**Search over strain along [001] under uniaxial stress for a target minimum direct gap of Sc4InN5 (Immm)**

For Sc4InN5 (Immm), the question was at which strain along [001] under uniaxial stress its minimum direct gap would equal 2.55 eV, within 0.01 eV. It was answered with PBE0 calculations run in VASP. The crystal structures had been relaxed with r2SCAN before these calculations. Runs were possible only at -1.2, 0, +1.2 and +2.4 %.

A first run was made at 0 %, giving 2.59 eV. The value was above the target. With only one run the direction was unknown, so a second run followed at +2.4 %, giving 2.51 eV.

The straight line through the two latest points met the target at about +1.2 %. At +1.2 %, the nearest available setting, the result was 2.55 eV. This met the target within the tolerance. In all, three runs were made.